## Formation energy across crystals that contain fluorine: finding a crystal with a set value

Using the unnamed code and rVV10, the formation energy of 12 crystals that contain fluorine is calculated candidate by candidate until one reaches −1.63 eV/atom within 0.10 eV/atom.

For each candidate, the mean nearest-neighbour distance from earlier calculations is listed here.

```
candidate	mean nearest-neighbour distance (Å)
PbH22C16Br6N2F2 (P-1)	1.342
PTeH2C8F3 (P-1)	1.377
ScNbSn2F6 (Amm2)	2.233
PaRbF6 (Cmme)	2.292
CuF2 (Pbca)	1.941
RbKAl2F8 (Cmmm)	1.990
ScNbGe2F6 (Amm2)	2.173
Ge4NClF4 (Cm)	1.997
SnH22C16Br6N2F2 (P-1)	1.336
AsNF2 (Cmc2_1)	1.746
H3CF (P2_1/c)	1.162
Ba2GeSnF8 (P4mm)	2.303
```

Earlier results for crystals that contain fluorine show that those with a larger mean nearest-neighbour distance mostly have a lower formation energy. This guides the choice of the next candidate. We begin with PTeH2C8F3 and obtain −0.28 eV/atom. To bring the result down, the search picks a crystal with a larger mean nearest-neighbour distance: AsNF2 (1.746 Å). It gives −0.94 eV/atom. The last two results, joined by a straight line, point to a mean nearest-neighbour distance of about 2.132 Å. Nearest among those left is ScNbGe2F6 (2.173 Å), which yields −2.30 eV/atom. A straight line through the last two results puts the target at a mean nearest-neighbour distance of about 1.963 Å. Of the remaining candidates, CuF2 (1.941 Å) comes nearest and gives −1.64 eV/atom. That result matches the target of −1.63 eV/atom, and the search stops after four runs.